The task is to find which of 14 crystals of space group F-43m has a Debye temperature of 570.79 K, within 10.00 K. Single-candidate runs with rigid-ion Morse in LAMMPS are used. Earlier calculations give the following values of the volume per atom for the candidates.

```
candidate	volume per atom (Å³)
SnSiO4	22.533
TiNi4SiO8	10.056
MgCr4NiO8	10.525
CaCr4CoO8	11.423
BaSrTiSnO6	13.079
GeSnO4	24.675
MgSc4ZnO8	11.925
BaSrZrTiO6	13.436
BaSrZrSnO6	14.162
ZrSiO4	24.375
MgZnAl4O8	9.356
TiZn4SiO8	9.976
CaMgCr4O8	11.428
Mg4ZrSnO8	11.938
```

In earlier results for crystals of space group F-43m, volume per atom and Debye temperature mostly move in opposite directions, with a larger volume per atom corresponding to a lower Debye temperature. Candidates are chosen accordingly. The first candidate is Mg4ZrSnO8. Its Debye temperature comes out as 407.45 K. Since the result falls short of the target, the search turns to MgZnAl4O8, whose volume per atom is smaller, at 9.356 Å³. Its result is 713.23 K. Linear estimate from the last two points: target at a volume per atom of about 10.559 Å³. Closest remaining candidate: MgCr4NiO8, at 10.525 Å³. Result: 600.37 K. The straight line through the two latest results reaches the target near a volume per atom of 10.831 Å³. The nearest candidate left is CaCr4CoO8, at 11.423 Å³, which gives 474.27 K. Search ended without a match. From the results obtained and the search rule, the wanted crystal should have a volume per atom between 10.525 Å³ and 11.423 Å³. No untried candidate falls in this interval. Closest result: MgCr4NiO8, with 600.37 K.